**Finding the biaxial strain in the (0001) plane at which Mg3Sb2 (P-3m1) reaches a given volume per atom**

For Mg3Sb2 (P-3m1), the volume per atom depends on the biaxial strain in the (0001) plane. Using PBEsol in VASP 6.6.1, we search for the biaxial strain in the (0001) plane that gives 26.8 Å³, within 0.1 Å³. Consider only -3, -1.5, 0, +1.5 and +3 %, since runs at any other setting are not possible here.

At −3 %, the calculation yields 24.7 Å³. The value so far is too low. Since stretching a crystal usually gives it more volume, the next setting is 0 %. It gives 25.8 Å³. The line through the two most recent results meets the target at roughly +2.7 %. Rounded to an available setting, this is +3 %, giving 26.8 Å³. This meets the target of 26.8 Å³ within the tolerance. The search ends after three runs.

For reference, every run is collected in the following table, in order of execution.

<table>
<tr><th>strain (%)</th><th>volume per atom (Å³)</th></tr>
<tr><td>−3</td><td>24.7</td></tr>
<tr><td>0</td><td>25.8</td></tr>
<tr><td>3</td><td>26.8</td></tr>
</table>